## The electron affinity across films that contain tellurium and the crystal closest to a target

We search 12 films that contain tellurium for an electron affinity of 3.3 eV, within 0.1 eV, calculating one candidate after another with HSE06 in VASP. We used structures already relaxed with PBE and did not relax them again. Here is the band gap of each candidate, as found in earlier calculations.

```
candidate,crystal structure,film,band gap (eV)
Cs2TeCl6(111),Fm-3m,18.7 Å,3.643
Al2TeC(11-20),–,"7 Å, Te at the surface",1.500
Ge2Sb2Te5(010),Cm,12.2 Å,0.770
Hg2TeSe(11-20),P3m1,4.6 Å,2.164
Cd3TeSeS(11-20),P3m1,6.6 Å,2.319
ZnHg2Te3(100),Imm2,9.1 Å,1.508
CdTe(110),zinc blende,7.0 Å,2.232
CdGe2Te3(11-20),–,"13 Å, Cd at the surface",0.940
ZnTe(110),zinc blende,6.6 Å,2.437
Cd5Te3Se2(010),Cm,9.1 Å,2.127
GeSnTeSe(11-20),R3m,6.3 Å,0.914
P2Te3(010),Pnma,5.8 Å,0.610
```

The choice follows a trend seen for films that contain tellurium. Earlier results show that a larger band gap mostly comes with a smaller electron affinity. The first calculation, for Hg2TeSe(11-20), gives an electron affinity of 3.7 eV. Too high. We move to a larger band gap and take Cs2TeCl6(111), with 3.643 eV, which gives 3.1 eV. Too low. We move to a smaller band gap and take ZnTe(110), with 2.437 eV, which gives 3.3 eV. This is the crystal we were after, found after three runs.